## A wanted lattice parameter c for ZrHfN2 (P-6m2): finding the right share of N replaced by C

For ZrHfN2 (P-6m2), a lattice parameter c of 5.4837 Å is wanted, with a tolerance of 0.0040 Å. The share of N replaced by C is changed from run to run, and the lattice parameter c is calculated each time with r2SCAN in the unnamed code. It should be kept in mind that runs are possible at 0, 5.56, 12.5 and 25 % and at no other settings.

The search is started at 12.5 %, where 5.4710 Å is obtained. This value is too low. From a single run it cannot be told in which direction to go, so a second run is made at 5.56 %. It gives 5.4654 Å. The next setting is found with a straight line through the last two runs, which meets the target at about 28.2 %. At 25 %, the nearest setting available, a value of 5.4917 Å is obtained. No available setting gives a result within the tolerance. The target, 5.4837 Å, falls between the results of 12.5 % and 25 %, which are adjacent settings. Of these, 25 % comes closest, with 5.4917 Å. If a straight line is drawn between the two results, it meets the target at roughly 20.2 %.